Which pressure gives SrCaPI (Pmm2) a density of 3.12 g/cm³? We accept any result within 0.03 g/cm³. To find out, we run PBE+D3(BJ) calculations in CP2K 2026.2. Only the following settings can be chosen for a run: 0, 1.5, 3 and 4.5 GPa.

Our starting point is 0 GPa. There the calculation gives 2.86 g/cm³. The current value is too low. Here the physics helps, since pressure raises the density. The next setting is therefore 1.5 GPa. It gives 3.03 g/cm³.

We moved in the right direction, but not far enough. The next run is further on, at 3 GPa. It gives 3.18 g/cm³. No setting hits the target this time. The neighbours 1.5 GPa and 3 GPa give results on either side of 3.12 g/cm³. Neither is within the tolerance. The nearer one is 3 GPa, at 3.18 g/cm³. If we join the two results with a straight line, it reaches the target at about 2.4 GPa.